The 13 crystals of space group P4/mmm are searched for a Young's modulus of 177.19 GPa, within 10.00 GPa, by calculating one candidate at a time with PET-MAD-S 1.6 in UPET.

Earlier calculations give the following values of mean nearest-neighbour distance for the candidates:

```
candidate    mean nearest-neighbour distance (Å)
Na2TiWO6                                  2.0221
BaNa4S2Cl2                                2.7837
Al3CuRu2                                  2.5464
TaNbS2F4                                  2.1061
CuIr2W                                    2.6551
SrLi4Se2Cl2                               2.5872
CdSnTeS                                   2.8842
NaAgF2                                    2.3958
In2CN                                     2.3501
ScBN2                                     2.1042
TiRu2W                                    2.6458
LiPb                                      3.0701
AlMo3                                     2.7032
```

Earlier results for crystals of space group P4/mmm show that a larger mean nearest-neighbour distance mostly goes with a lower Young's modulus. This guides the choice among the candidates. For Al3CuRu2, the first candidate, the Young's modulus is 254.27 GPa. To bring the value down, BaNa4S2Cl2 with a larger mean nearest-neighbour distance (2.7837 Å) is calculated next: 23.86 GPa. A straight line through the last two points calls for a mean nearest-neighbour distance of about 2.6258 Å. TiRu2W, whose mean nearest-neighbour distance is 2.6458 Å, comes nearest and gives 239.41 GPa. The last two results, joined by a straight line, reach the target at a mean nearest-neighbour distance of about 2.6856 Å. Of the remaining crystals, AlMo3 with 2.7032 Å is closest. It gives 171.36 GPa. With the result inside the tolerance of the target, this crystal is the one sought. The search took four runs.